The aim is the strain along [0001] under uniaxial stress at which the Fermi velocity of AuPt (WC type) comes to 7.00 ×10⁵ m/s, within 0.02 ×10⁵ m/s. The runs use PBEsol in VASP. The accessible settings are limited to -1, -0.5, 0, +0.5 and +1 %.

The search starts at -1 %, which gives 6.88 ×10⁵ m/s.

Since the first run sat at the edge of the available settings and fell short of the target, the search can move in one direction only. -0.5 % comes next and yields 7.00 ×10⁵ m/s. The value falls within the tolerance, and no further runs are needed.